The density was to come to 6.902 g/cm³, within 0.400 g/cm³, for one of 10 crystals of two elements. The candidates were calculated singly with EAM in LAMMPS 22 Jul 2025. The candidates, with their mean atomic mass as already known:

```
candidate   structure  mean atomic mass (u)
FePd3      Cu3Au type                    94
Fe3W            Fm-3m                    88
FePt9           P-6m2                   181
FeCu2        fluorite                    61
FePt3      Cu3Au type                   160
NiAg3           P-6m2                    96
Pd7W            Fm-3m                   116
PdPt3           Fm-3m                   173
Au3Mo           Fm-3m                   172
Co2Cu3           Immm                    62
```

The candidates were ordered using earlier results for crystals of two elements: in those, a higher mean atomic mass mostly meant a higher density.

The search began with Fe3W, which gave 11.896 g/cm³. Since the value exceeded the target, FeCu2, with its lower mean atomic mass of 61 u, was taken next, giving 6.844 g/cm³. The crystal sought had been found, after two runs.